# Finding the pressure that gives Rb2KNb3O9 (P3m1) a target minimum direct gap

For Rb2KNb3O9 (P3m1), we look for the pressure at which the minimum direct gap comes to 2.25 eV within 0.02 eV. All runs use PBEsol and are done in VASP 6.6.1. Runs can be done at 0, 3, 6 and 12 GPa, but not at any setting in between or beyond.

Our starting point is 0 GPa, which gives 2.51 eV. The first run used the setting at one end of the range, and its value came out too high. That leaves only settings on one side, so the next run uses 3 GPa. It gives 2.35 eV.

From a straight line through the two latest results, the target should be reached at about 4.9 GPa. Running at 6 GPa, the nearest option, gives 2.24 eV. That falls close enough to 2.25 eV, and the search is done.

Here is the full list of runs, kept in the order in which we made them.

```
pressure (GPa)	minimum direct gap (eV)
0	2.51
3	2.35
6	2.24
```